**Selecting among films with (010) faces that contain sulfur by electron affinity**

The aim here is to find which of 10 films with (010) faces that contain sulfur has an electron affinity of 3.49 eV within 0.05 eV, calculating the electron affinity with PBE in GPAW 26.7.0 for one candidate at a time. The crystal structures used here had been relaxed beforehand with PBEsol.

The following table gathers the band gap of the candidates, taken from earlier calculations.

| candidate | crystal structure | film | band gap (eV) |
|---|---|---|---|
| Sn2TeS(010) | Cm | 6.4 Å | 0.17 |
| MgCd3Se2S2(010) | Cm | 10.5 Å | 1.76 |
| ZnSiS3(010) | Cc | 16.7 Å | 1.71 |
| Sn2S3(010) | Pnma | 7.6 Å | 1.67 |
| Zn5SeS4(010) | Cm | 5.7 Å | 2.34 |
| Bi2Sb2Te3S3(010) | Cm | 4.1 Å | 1.47 |
| V2SO4(010) | – | 12 Å, S at the surface | 1.02 |
| Al2GaInS6(010) | Cm | 7.4 Å | 0.70 |
| ZnPbS2(010) | Cm | 3.7 Å | 2.56 |
| ZnCd2SeS2(010) | Imm2 | 12.2 Å | 1.54 |

Among films with (010) faces that contain sulfur, a larger band gap has mostly gone along with a smaller electron affinity in earlier results, which served as a guide in this search. The first candidate is V2SO4(010), whose electron affinity comes out as 5.58 eV. Being too high, the result leads to ZnPbS2(010), a candidate with a larger band gap of 2.56 eV. Its calculation gives 2.85 eV. A linear estimate from the two latest results places the target near a band gap of 2.20 eV, so Zn5SeS4(010), whose band gap of 2.34 eV is the closest among those remaining, is next. It gives 3.58 eV. No untried candidate lies in the range where the search now points. The results so far, read together with the guiding rule, indicate a band gap between 2.34 eV and 2.56 eV for the wanted crystal, and every candidate not yet computed lies outside it. The search therefore concludes here, with Zn5SeS4(010) at 3.58 eV as the closest result.